This search looks for the pressure that gives RbLiAu2 (P4/mmm) a lattice parameter a of 3.157 Å, to within 0.010 Å. Each run is a PBEsol calculation in Quantum ESPRESSO. Calculations are available only at 0, 2, 4 and 8 GPa.

At 0 GPa, the first result is 3.326 Å.

The last result was too high. In general, pressure usually shortens the lattice parameters. This led to 2 GPa as the next setting, with a result of 3.233 Å.

The last two runs define a straight line. It meets the target at about 3.6 GPa. The next run is at 4 GPa, the nearest setting. The result is 3.162 Å.

This is within the tolerance, and the search ended.